Let's find, for Nb4P2O (P-6m2), the pressure at which the density is 7.07 g/cm³, allowing 0.01 g/cm³ either way. The calculations are done with PET-MAD-S 1.6 in UPET. Our options for the calculation are 0, 2, 4 and 8 GPa. Any answer has to be one of these.

At 4 GPa, the first calculation comes out at 6.93 g/cm³.

Here is the reasoning. The value is too low, and pressure raises the density. Following that, we pick 8 GPa and get 7.07 g/cm³.

Here the result is inside the tolerance, and the search is done after two runs.